Matching of a target band gap within a set of crystals that contain aluminium

Calculations with PBEsol in ABINIT are used to find, among 17 crystals that contain aluminium, a crystal whose band gap equals 4.1 eV to within 0.1 eV. Only one candidate is calculated at a time.

The candidates are listed below together with their formation energy, taken from earlier calculations.

```
candidate      structure  formation energy (eV/atom)
AlPS4                I-4                       -0.58
AlGa2InO6          P-3m1                       -2.04
AlIn2AsP2          I-4m2                       -0.30
Al2CuAg              R3m                       -0.04
AlNiBN            P4/nmm                       -0.42
Y3AlO              Pm-3m                       -1.45
ScAlN2            Pmn2_1                       -1.63
Al3Ga3SbAs3P2         Cm                       -0.35
ScAlN2             P-6m2                       -1.56
Al3CoIr2            C2/m                       -0.82
AlGaAsP             P3m1                       -0.43
AlGaPN            Pmn2_1                       -0.48
Al2GaSb3            Imm2                       -0.12
Al5RhWMo          P4/mmm                       -0.16
TiAl              P4/nmm                       -0.19
AlTlF4            I4/mcm                       -2.97
ScAlP2              P3m1                       -0.69
```

For crystals that contain aluminium, a higher formation energy has been found in earlier results to go mostly with a smaller band gap, and the selection was guided accordingly. The calculation for AlGaPN, chosen as the first candidate, gives 0.0 eV. A crystal with a lower formation energy is required because the result lies below the target. AlTlF4, with a formation energy of -2.97 eV/atom, is calculated next and gives 4.1 eV. As this value lies within the tolerance of the target, the search among the crystals was concluded with this candidate.